# Maximum gap near the Fermi level of lithium-doped crystals that contain tellurium: search for a target value

The task is to find which of 9 lithium-doped crystals that contain tellurium has a maximum gap near the Fermi level of 0.397 eV, within 0.050 eV. The maximum gap near the Fermi level is calculated for one candidate at a time with PBEsol in VASP.

Values of change in volume per atom for each candidate, from earlier calculations, are listed below.

| candidate | crystal structure | defect | change in volume (%) |
|---|---|---|---|
| Mg3Te2Se | Imm2 | Li-doped, cell of 30 atoms | -0.98 |
| SnPb3Te4 | R3m | Li-doped, cell of 32 atoms | -1.13 |
| Cd5Te4S | R3m | Li-doped, cell of 30 atoms | -1.84 |
| MgZnTe2 | R3m | Li-doped, cell of 28 atoms | 0.24 |
| Mg2Cd3Te5 | R3m | Li-doped, cell of 30 atoms | -1.07 |
| MgCd4Te2Se3 | Cm | Li-doped, cell of 30 atoms | -1.45 |
| MgCdHgTe3 | P3m1 | Li-doped, cell of 24 atoms | -1.48 |
| GaAgTe2 | I-42d | Li-doped, cell of 32 atoms | -0.46 |
| ZnGaInTe4 | I-4 | Li-doped, cell of 35 atoms | -0.48 |

In earlier results for lithium-doped crystals that contain tellurium, change in volume per atom and maximum gap near the Fermi level mostly increase together. Candidates are chosen accordingly.

1. The first candidate is Li-doped SnPb3Te4. Its maximum gap near the Fermi level comes out as 0.505 eV.
2. The result exceeds the target. The next candidate has a smaller change in volume per atom: Li-doped MgCd4Te2Se3 (-1.45 %), which gives 0.840 eV.
3. The result for Li-doped MgCd4Te2Se3 does not follow the trend in change in volume per atom. The search is continued with this in mind. Since the value is above the target, Li-doped Cd5Te4S is chosen next for its smaller change in volume per atom of -1.84 %. It yields 0.277 eV.
4. Since the value is below the target, Li-doped MgCdHgTe3 is chosen next for its larger change in volume per atom of -1.48 %. It yields 0.420 eV.

The result matches the target, which identifies this crystal as the one sought and ends the search.